### Determination of the biaxial strain in the (111) plane that yields a target maximum zone-centre phonon frequency without LO shift in BeO (zinc blende)

This section determines the biaxial strain in the (111) plane at which the maximum zone-centre phonon frequency without LO shift of BeO (zinc blende) equals 736 cm⁻¹ to within 2 cm⁻¹, using PBE calculations in VASP 6.6.1. Only the settings -1.6, -0.8, 0, +0.8 and +1.6 % are accessible to the calculations.

Starting at 0 %, the calculation returns 693 cm⁻¹.

The first result lies below the target, but the direction in which to proceed cannot be inferred from one run. At +0.8 %, the value is 691 cm⁻¹.

The value moved away from the target. Reversing direction, the run at -0.8 % gives 715 cm⁻¹.

Linear estimation from the last two results places the target near -2.20 %. The closest setting available is -1.6 %, where the value is 736 cm⁻¹.

The result is within the tolerance, so the search is complete after four runs.